**Search over biaxial strain in the (100) plane for a wanted density of LaNbSi2O8 (I-4m2)**

This workflow looks for the biaxial strain in the (100) plane that brings the density of LaNbSi2O8 (I-4m2) to 4.74 g/cm³, allowing a deviation of 0.01 g/cm³, and answers the question with CHGNet 0.3.0+D3(BJ) calculations in the chgnet package. Calculations are limited to a fixed set of settings, namely 0, +0.8, +1.6 and +2.4 %.

The first run, at 0 %, gives 4.79 g/cm³. It is known that stretching a crystal usually lowers its density. With the value so far too high, the workflow continues on the side this indicates and calculates +0.8 %, which yields 4.74 g/cm³. This result lies within the tolerance around the target of 4.74 g/cm³, so the search stops here after two runs.